Which of the crystals that contain indium reaches the wanted band gap?

Which of 10 crystals that contain indium has a band gap of 0.30 eV, within 0.06 eV? We calculate the band gap one candidate at a time with PBEsol in Quantum ESPRESSO 7.5.

For each candidate we already know the mean atomic mass, as listed below.

```
candidate     structure  mean atomic mass (u)
AlGa2In2As5        Imm2                    77
Al3In2B3N8           Pm                    28
ScZn2GaIn2O8         Pm                    43
Al2In4SbP5           Pm                    66
InAgGe2O6           R-3                    46
Sc2Ga3InN6           Pm                    41
In5P3N2            Imm2                    70
In2TeS             R-3m                    97
In5Sb3P2           Imm2                   100
YAl2Ga2InSb6         Cm                    94
```

Earlier results for crystals that contain indium show that those with a higher mean atomic mass mostly have a smaller band gap. We use this to guide the choice.

We begin with ScZn2GaIn2O8 and obtain a band gap of 1.60 eV.

This is too high, so we move to a crystal with a higher mean atomic mass: In2TeS, with 97 u. It gives 0.00 eV.

A straight line through the last two results puts the target at a mean atomic mass of about 87 u. Of the crystals left, YAl2Ga2InSb6 comes nearest, with 94 u. It gives 0.28 eV.

This crystal matches the target of 0.30 eV, and the search ends.